For NiPt2Ru (P4/mmm), the aim is to locate the strain along [110] under uniaxial stress at which the density equals 16.490 g/cm³ within 0.020 g/cm³. The runs below were done with PBE in VASP. Calculations for this entry are available only at -3.6, -2.4, -1.2 and 0 %.

A first calculation at -1.2 % returns 16.342 g/cm³.
Given that stretching a crystal usually lowers its density, a result that is too low calls for a move toward -2.4 %. The run there gives 16.439 g/cm³.
The last step went the right way but not far enough, so the next run is at -3.6 %, further on, and gives 16.537 g/cm³.
The search ends without a setting inside the tolerance. The target of 16.490 g/cm³ lies between the results for -3.6 % and -2.4 %, which are neighbours among the available settings, but both miss it. The closest is -3.6 %, with 16.537 g/cm³. Interpolating linearly between them places the target at roughly -3.0 %.

Below, the same runs are set out one per row, following the order in which they were made.

| strain (%) | density (g/cm³) |
|---|---|
| -1.2 | 16.342 |
| -2.4 | 16.439 |
| -3.6 | 16.537 |